### Finding the share of Ni replaced by Pt that gives NiSi2 (fluorite) a target volume per atom

The target is a volume per atom of 15.51 Å³ for NiSi2 (fluorite), with a tolerance of 0.10 Å³, and the setting to be varied is the share of Ni replaced by Pt. The calculations are done with PBEsol in VASP 6.6.1. Only the settings 0, 25, 50, 75 and 100 % are available for the runs.

Starting at 50 %, the calculation returns 14.53 Å³.

With the value below the target and only one run available, it is not clear in which direction to proceed, so the setting is tried at 75 % as well. This gives 15.22 Å³.

This moved towards the target without reaching it. Continuing in the same direction, a run at 100 % gives 15.91 Å³.

No available setting meets the target. The neighbouring settings 75 % and 100 % give results on either side of 15.51 Å³, but both lie outside the tolerance. Of the two, 75 % comes closer, with 15.22 Å³, and a linear interpolation between them places the target at about 86 %.